Using PBEsol in VASP, we seek the pressure for which the mean nearest-neighbour distance of CsLuC2O6 (C2/c) comes to 1.5338 Å, allowing a tolerance of 0.0020 Å. Runs were possible at 0, 5, 10 and 20 GPa and at no other settings, which limits the question to these points.

Starting at 0 GPa, the calculation returns 1.5474 Å. The value so far was too high. Because pressure usually brings the atoms closer together, the next run used 10 GPa, which gave 1.5224 Å. A linear estimate from the last two runs points to about 5.4 GPa, so we run at 5 GPa, the closest available setting, and obtain 1.5345 Å. That is close enough to the target of 1.5338 Å, and the search is complete after three runs.